A crystal with a specified substitution energy from among point defects in crystals that contain titanium

Calculations with the unnamed plane-wave code at the PBE level were carried out candidate by candidate to find which of 9 point defects in crystals that contain titanium has a substitution energy of 3.4 eV within 0.1 eV.

For each candidate, the table below gives the distance to the site's neighbours obtained in earlier calculations.

```
candidate  crystal structure                             defect  mean distance to neighbours (Å)
Ti2TaVSi4               Pmm2         Zr-doped, cell of 32 atoms                             2.88
TiSeS                      –  Cl-doped, sheet, cell of 36 atoms                             2.59
TiZn3AgP4              P-43m          C-doped, cell of 36 atoms                             2.11
Ti2MnNiO6                 R3         Au-doped, cell of 40 atoms                             2.52
TiPN3                   Amm2          C-doped, cell of 30 atoms                             1.71
TiSi                    Cmmm         Ta-doped, cell of 32 atoms                             2.78
Ti4Bi2O11               C2/m         Pb-doped, cell of 34 atoms                             2.45
TiNbSiGe                  Cm         Sc-doped, cell of 32 atoms                             2.91
Ti3Ni4                   R-3         Cu-doped, cell of 28 atoms                             2.69
```

In earlier results for point defects in crystals that contain titanium, crystals with a larger distance to the site's neighbours mostly had a lower substitution energy, which guides the selection here.

The first candidate is Cl-doped TiSeS, with a calculated substitution energy of -0.9 eV. The value lies below the target, and the next candidate, C-doped TiPN3, has a smaller distance to the site's neighbours of 1.71 Å. It yields 3.4 eV. As this value agrees with 3.4 eV within the tolerance, this is the crystal sought, and the search ends here.